Selecting among crystals of space group P3_121 by their density

The aim is to find, among 9 crystals of space group P3_121, a crystal whose density is 6.679 g/cm³ to within 0.200 g/cm³. Candidates were calculated one after another using LDA in CP2K 2026.2.

Each candidate is listed below together with its known mean atomic mass.

| candidate | mean atomic mass (u) |
|---|---|
| CdSe | 95.69 |
| Te | 127.60 |
| SiSe2 | 62.01 |
| SiS2 | 30.74 |
| Se | 78.97 |
| HgS | 116.33 |
| TiO2 | 26.62 |
| B2O3 | 13.92 |
| CO2 | 14.67 |

For crystals of space group P3_121, earlier results indicate that the density is mostly higher where the mean atomic mass is higher. The choice of candidates follows this tendency. The first candidate is Se, whose density comes out as 5.681 g/cm³. To raise the result, a candidate with a higher mean atomic mass is needed. CdSe, at 95.69 u, gives 6.720 g/cm³. Since the value is within the tolerance, this crystal is identified as the one sought, and no further candidates need to be examined.